# Screening crystals of two elements by minimum direct gap

Which of these 10 crystals of two elements has a minimum direct gap of 4.6 eV, to within 0.2 eV? We find out by calculating candidates one after another with r2SCANh in VASP.

The volume per atom for each candidate is already known from earlier calculations:

```
candidate           volume per atom (Å³)
SrO (CsCl type)                    14.95
La2O3 (P-3m1)                      16.32
InP (zinc blende)                  25.53
AlN (wurtzite)                     10.32
InAs (zinc blende)                 28.16
GaAs (zinc blende)                 22.54
ZnTe (P6_422)                      25.79
BP (zinc blende)                   11.57
ZnS (P6_3mc)                       19.55
HgTe (zinc blende)                 35.17
```

Earlier results for crystals of two elements show that a larger volume per atom mostly goes with a smaller minimum direct gap. We use that to guide the choice.

We start with InAs. Its minimum direct gap is 0.6 eV. Since the value is too low, we try SrO, which has a smaller volume per atom of 14.95 Å³. Result: 4.1 eV. A straight line through the last two results puts the target at a volume per atom of about 13.06 Å³. Of the crystals left, BP comes nearest, at 11.57 Å³, and it gives 4.2 eV. We fell short, so the next pick has a smaller volume per atom. That is AlN, with 10.32 Å³, giving 5.7 eV. Summary of where the search ended: after four runs, the results and the guiding rule point to a volume per atom between 10.32 Å³ and 11.57 Å³. None of the candidates we have not yet tried sits in that window. For reference, the nearest value we found was 4.2 eV, for BP.